Matching the mean nearest-neighbour distance of Pb6SeS5 (P-3m1) to a target by changing the biaxial strain in the (0001) plane

We search for the biaxial strain in the (0001) plane that brings the mean nearest-neighbour distance of Pb6SeS5 (P-3m1) to 3.024 Å ± 0.002 Å. All runs use PBE in Quantum ESPRESSO. Calculations can be done at -2.4, -1.2, 0, +1.2 and +2.4 % only.

The first run, at -2.4 %, gives 2.989 Å. The current result is too low. It is known that stretching a crystal usually moves its atoms apart. This points to 0 %, which gives 3.012 Å. A straight line through the last two runs reaches the target at about +1.3 %. The nearest available setting is +1.2 %. It gives 3.025 Å. This value is within the tolerance of the target. The search took three runs in total.